This page records a search among 12 crystals that contain indium for a formation energy of −0.2788 eV/atom, within 0.0500 eV/atom. Each candidate is calculated in turn with PET-MAD-S 1.6 in UPET. For each candidate, the mean atomic mass is known beforehand. These values are listed here.

```
candidate	structure	mean atomic mass (u)
Sc2AlInN4	C2/m	36
Ga3In2As5	R3m	81
In3P2N	P3m1	70
GaIn3Sb2P2	Cmm2	90
In3AgAs2Te2	P-4m2	107
GaIn3AsN3	Pm	66
Sc3InN4	P4/mmm	38
In5SbAs3P	Cm	95
Al5InAs5P	Pm	55
GaIn2Bi3	Imm2	154
InAuPd2Sn2	P-3m1	127
InAg3	P-3m1	110
```

Earlier results for crystals that contain indium show that those with a higher mean atomic mass mostly have a higher formation energy. This was used to guide the choice of candidates.

A first calculation for InAg3 yields 0.0262 eV/atom. With the result above the target, GaIn3Sb2P2 is calculated next, as its mean atomic mass of 90 u is lower. This yields −0.2500 eV/atom. The search is complete at this point. The crystal sought is this one, found after two runs.